**Share of Al replaced by In required for a target volume per atom in Al (fcc)**

At which share of Al replaced by In does the volume per atom of Al (fcc) come to 25.657 Å³, within 0.500 Å³? Calculations with PBEsol in GPAW 26.7.0 answer this. Calculations can be run only at the following settings: 0, 25, 50, 75 and 100 %.

A first run at 50 % gives 21.007 Å³. Since the result is too low and the direction is not known from a single run, we try 75 %. This gives 23.330 Å³. Going the same way, further than before, the run at 100 % gives 25.339 Å³. This is within the tolerance, so the search ends here after three runs.

A complete record of the runs, kept in the order in which they were made, is given below.

| share replaced (%) | volume per atom (Å³) |
|---|---|
| 50 | 21.007 |
| 75 | 23.330 |
| 100 | 25.339 |